## Screening films that contain zinc by their work function

The task is to find, among 14 films that contain zinc, a crystal whose work function is 3.2 eV, allowing a deviation of 0.1 eV. We calculate the candidates one after another with r2SCAN in the unnamed plane-wave code.

We start from earlier calculations, which provide the mean nearest-neighbour distance of each candidate. The following table summarizes them.

| candidate | crystal structure | film | mean nearest-neighbour distance (Å) |
|---|---|---|---|
| ZnAlIr4B4(110) | C2/m | 11.3 Å | 2.17 |
| ZnAuPd2(101) | – | 9 Å, Au at the surface | 2.58 |
| Th4ZnAg(101) | – | 9 Å, Zn at the surface | 3.05 |
| Mn2ZnO6(10-11) | P-31m | 11.9 Å | 1.80 |
| MgZnCuP2(11-20) | – | 8 Å, Cu at the surface | 2.36 |
| Zn2Ag(10-10) | P6_3/mmc | 8.8 Å | 2.57 |
| ZnCuAgPt(110) | – | 9 Å, Ag at the surface | 2.60 |
| Hf4ZnAu(110) | – | 9 Å, Zn at the surface | 2.86 |
| ZnCd3O4(010) | C2/m | 4.9 Å | 2.10 |
| ZnP2(010) | Pna2_1 | 10.2 Å | 2.23 |
| Th4ZnCu(101) | – | 9 Å, Zn at the surface | 2.98 |
| Hf4ZnCuPt2(110) | – | 9 Å, Zn at the surface | 2.77 |
| Zn2Cu2AgPdPt2(110) | – | 9 Å, Pd at the surface | 2.59 |
| SrZnAu5(100) | I-4m2 | 7.1 Å | 2.76 |

Within films that contain zinc, earlier results show that the work function is mostly smaller when the mean nearest-neighbour distance is larger. This observation guides the choice that follows.

1. A first calculation is made for ZnAlIr4B4(110). The result is 4.8 eV.
2. Because this is too high, the next run is for Hf4ZnAu(110), a crystal with a larger mean nearest-neighbour distance (2.86 Å). It yields 4.1 eV.
3. Since the value is too high, the next candidate should have a larger mean nearest-neighbour distance. We take Th4ZnAg(101) (3.05 Å) and find 3.2 eV.

With this result we have found the crystal we were looking for, and no further candidates need to be examined.